This section looks for a net spin moment per atom of 1.13 μB among 13 films with (010) faces, with a tolerance of 0.08 μB. Calculations use PBE in GPAW and are done one by one. The density of states near the Fermi level of each candidate is known from earlier calculations:

| candidate | crystal structure | film | DOS within 0.2 eV of the Fermi level (states/eV per atom) |
|---|---|---|---|
| TiTaO4(010) | Cmmm | 13.6 Å | 0.4 |
| Nb5Mn3Fe2(010) | – | 11 Å, Fe at the surface | 1.0 |
| CoPtSi2(010) | – | 7 Å, Co at the surface | 0.6 |
| FeCoB2(010) | Pmc2_1 | 11.8 Å | 0.7 |
| MgCu2O3(010) | Pmmn | 9.5 Å | 0.4 |
| NbMn(010) | Cmmm | 4.5 Å | 1.1 |
| TiNi4Si2Ge(010) | – | 12 Å, Ti at the surface | 0.7 |
| Fe3Pd(010) | Cmmm | 8.4 Å | 0.8 |
| Co9Cu(010) | Amm2 | 6.3 Å | 1.1 |
| MnCoP(010) | Pnma | 3.4 Å | 0.9 |
| TiMoSi2(010) | – | 8 Å, Mo at the surface | 0.8 |
| HfTi2NbSi4(010) | – | 10 Å, Nb at the surface | 0.7 |
| Fe3Co2Ni(010) | Cmmm | 5.8 Å | 1.1 |

Earlier data on films with (010) faces show a trend. A higher density of states near the Fermi level mostly comes with a larger net spin moment per atom. We start with CoPtSi2(010), which gives 0.05 μB. To bring the value up, a crystal with a higher density of states near the Fermi level is chosen. This is MnCoP(010) (0.9 states/eV per atom), which gives 1.13 μB. This crystal matches the target. No further candidates are needed.